### Search over strain along [001] under uniaxial stress for a chosen density of Cu3Pt (Cu3Au type)

The aim was to find the strain along [001] under uniaxial stress at which the density of Cu3Pt (Cu3Au type) reached 12.817 g/cm³, within 0.004 g/cm³. This was determined by calculations with r2SCAN in the unnamed plane-wave code. The runs were restricted to the following settings: -1.2, 0, +1.2 and +2.4 %.

The first run, at 0 %, gave 12.795 g/cm³.

-1.2 % was tried next and gave 12.816 g/cm³. It had been chosen because the value was too low and because stretching a crystal usually lowers its density.

With this value inside the tolerance, the search was complete after two runs.